Which of 12 crystals that contain iridium has a longitudinal speed of sound of 6.213 km/s, within 0.060 km/s? We calculate the longitudinal speed of sound with PET-OMat-S in UPET, one candidate at a time.

The following table shows the known mean atomic mass of each candidate.

```
candidate	structure	mean atomic mass (u)
NiPtIr2Si4	Pm	94
GaIr2Ge	P2_1/c	132
Ir2RuWO8	Cmmm	66
Cu2AgIr	Pmm2	107
PdIrGe	Pm	124
TbIrSi2	Immm	102
MnIr5	Cmmm	169
FeNi2Ir	P-3m1	91
TaAlCoIr	P4mm	115
Ni2PdIrSi4	Pm	66
Pd4Ir4Si7Ge	Pm	91
YIr2ReSi2	Cmmm	119
```

We can narrow the search with a trend seen in earlier results for crystals that contain iridium: those with a higher mean atomic mass mostly have a lower longitudinal speed of sound. We begin with YIr2ReSi2. Its longitudinal speed of sound comes out as 5.242 km/s. The value lies below the target. We therefore choose a crystal with a lower mean atomic mass, namely Ir2RuWO8 (66 u), which gives 6.207 km/s. This crystal is the one we were looking for, so the search ends after two runs.